Control of ionisation energy in Ga2SbAs (P3m1) by thickness of a film with (11-20) faces

Calculations with HSE06+D4 in the unnamed code are used to find the thickness of a film with (11-20) faces that brings the ionisation energy of Ga2SbAs (P3m1) to 5.412 eV within 0.030 eV. All crystal structures had been relaxed with r2SCAN before the present calculations were made. Calculations are available only at the following settings: 4.2, 6.3, 8.4 and 10.6 Å.

At 10.6 Å, the initial run gives 5.133 eV. The opening run was placed at the end of the range and returned a value below the target. This leaves candidate settings on one side only. The run at 6.3 Å follows and yields 5.397 eV. This meets the tolerance, and the search is complete after two runs.